Which of 14 films with (311) faces has a surface energy of 1.071 J/m², within 0.080 J/m²? To find out, I calculated the surface energy with PET-OMat-S in UPET for one candidate after another.

Each candidate's mean nearest-neighbour distance is known from earlier calculations and is given in the following table.

```
candidate   crystal structure    film  mean nearest-neighbour distance (Å)
Co(311)                   fcc  13.8 Å                                2.439
Na2Te(311)       antifluorite   8.7 Å                                2.955
MnNi3(311)         Cu3Au type   5.3 Å                                2.427
NiAs2(311)           fluorite   8.8 Å                                2.429
Au(311)                   fcc   3.7 Å                                2.804
Ni3Si(311)         Cu3Au type   5.2 Å                                2.327
Mg2Ge(311)       antifluorite   9.6 Å                                2.656
Ni3Ge(311)         Cu3Au type   4.3 Å                                2.359
Mg2Si(311)       antifluorite  11.4 Å                                2.636
Mo(311)                   bcc   3.8 Å                                2.386
CoSi2(311)           fluorite   4.8 Å                                2.281
GaFe3(311)         Cu3Au type   6.5 Å                                2.459
Co3Rh(311)         Cu3Au type   4.3 Å                                2.366
Fe3Pt(311)         Cu3Au type   6.6 Å                                2.523
```

The choice of candidates follows earlier results for films with (311) faces: there, those whose mean nearest-neighbour distance is larger mostly have a surface energy that is lower.

1. The search began with Fe3Pt(311), which gave a surface energy of 2.212 J/m².
2. Too high. I picked Au(311) next, with a larger mean nearest-neighbour distance of 2.804 Å, and obtained 0.850 J/m².
3. That is too low, so I moved to a crystal with a smaller mean nearest-neighbour distance: Mg2Ge(311), at 2.656 Å. It gave 1.048 J/m².

That matches the target of 1.071 J/m² within the tolerance, which makes this crystal the one sought. The search took three runs.